## Step by step: screening crystals of space group I4_1/a for their effective electron mass

Which of 8 crystals of space group I4_1/a has an effective electron mass of 1.3 mₑ, within 0.1 mₑ? We calculate the effective electron mass with PBEsol in CP2K, one candidate at a time. Earlier calculations give the band gap for every candidate, as shown in the following table.

```
candidate,band gap (eV)
YTaO4,4.454
CaMoO4,3.283
ScNbO4,3.274
ZrSiO4,4.191
YAsO4,3.473
CaWO4,4.144
CaSeO4,2.977
KTcO4,3.502
```

For crystals of space group I4_1/a, earlier results suggest that a larger band gap usually goes with a larger effective electron mass. This helps us decide which candidate to try. First up is CaMoO4, for which we obtain 2.6 mₑ. We are above the target, so we go to CaSeO4, whose band gap of 2.977 eV is smaller. This gives 0.5 mₑ. A linear estimate from the last two results suggests a band gap of about 3.094 eV. Among the crystals still left, ScNbO4 is nearest, at 3.274 eV. Its result is 1.8 mₑ. The search is now finished, and it has not found the crystal we were after. From the rule behind the search and the values computed so far, the band gap should fall between 2.977 eV and 3.274 eV. Checking the remaining candidates shows that none of them is in this range. The nearest result came from ScNbO4, at 1.8 mₑ.